We search for the strain along [11-20] under uniaxial stress that brings the uniaxial stress of Ag2O (CdI2 type) to -1.1 GPa within 0.1 GPa, using r2SCAN in the unnamed plane-wave code. Runs are available at -2, -1, +1 and +2 % and at no other setting.

A first calculation at +2 % gives 0.8 GPa. It is known that more stretching needs more tensile stress. As the present result is too high, the search continues with +1 % and finds 0.4 GPa. Drawing a straight line through the last two results places the target near -2.8 %. We take -2 %, the nearest setting we can use, and obtain -1.1 GPa. This falls inside the tolerance, and no further run is needed.